This part of the data set asks at which share of Bi replaced by Sb the lattice parameter a of Bi (R-3m) reaches 4.48 Å, within 0.01 Å. The answer comes from calculations with LDA in CP2K 2026.2. The data set contains runs for 0, 12.5, 50, 87.5 and 100 %, and for no other settings.

The search starts at 50 %, where the result is 4.39 Å. Since the value is too low and the direction is not yet known, a second run is made at 87.5 %. The result is 4.32 Å. Following a straight line through the two most recent runs, the target would be met at roughly 2 %. At 0 %, the nearest setting, the result is 4.48 Å. This is within the tolerance, and the search ends after three runs.